This entry records a search over pressure for LaLuMgO4 (Aem2). The target is a lattice parameter c of 11.681 Å, within 0.006 Å, and each run is a PBEsol calculation in VASP 6.6.1. The available runs cover 0, 2, 4 and 6 GPa and nothing in between.

The run at 0 GPa comes out at 11.812 Å. At this point the value was too high, and it is known that pressure usually shortens the lattice parameters. Following that, I tried 2 GPa, which gave 11.764 Å. By a linear estimate from the last two runs, the target lies near 5.5 GPa. I run the closest available setting, 6 GPa, and get 11.683 Å. This result meets the target within the tolerance, and three runs were enough.